Screening of crystals of space group Imm2 for a given formation energy

Candidates are taken from 12 crystals of space group Imm2 and calculated one by one with VASP at the PBEsol level, until one has a formation energy within 0.07 eV/atom of -0.58 eV/atom.

The table lists the mean nearest-neighbour distance of every candidate, taken from earlier calculations.

| candidate | mean nearest-neighbour distance (Å) |
|---|---|
| Mg5TeSe4 | 2.5899 |
| Al3BiAs2 | 2.5036 |
| PtRu3 | 2.6419 |
| NbMo | 2.7297 |
| Al4GaP5 | 2.3648 |
| In2AuSb3 | 2.7066 |
| CoNi2Pt2 | 2.4514 |
| Zr3Hf2SiCN3 | 2.2752 |
| Cd5Te4Se | 2.7422 |
| RbDyPdO3 | 2.1277 |
| In5Sb3P2 | 2.6347 |
| Mg2Zn2CdO5 | 1.9975 |

In earlier results for crystals of space group Imm2, mean nearest-neighbour distance and formation energy mostly rise together: a larger mean nearest-neighbour distance means a higher formation energy. This informs which candidate is tried.

1. For Mg2Zn2CdO5, the first candidate, the calculation gives -1.86 eV/atom.
2. Since the value is below the target, CoNi2Pt2 is chosen for its larger mean nearest-neighbour distance (2.4514 Å). Result: -0.02 eV/atom.
3. A straight line through the last two results puts the target at a mean nearest-neighbour distance of about 2.3133 Å. Of the candidates left, Zr3Hf2SiCN3 comes nearest, at 2.2752 Å, and it gives -1.32 eV/atom.
4. Linear estimate from the last two results: mean nearest-neighbour distance ≈ 2.3755 Å. Nearest remaining candidate: Al4GaP5 (2.3648 Å), result -0.54 eV/atom.

The result matches -0.58 eV/atom, so this crystal is the one sought. The search ends after four runs.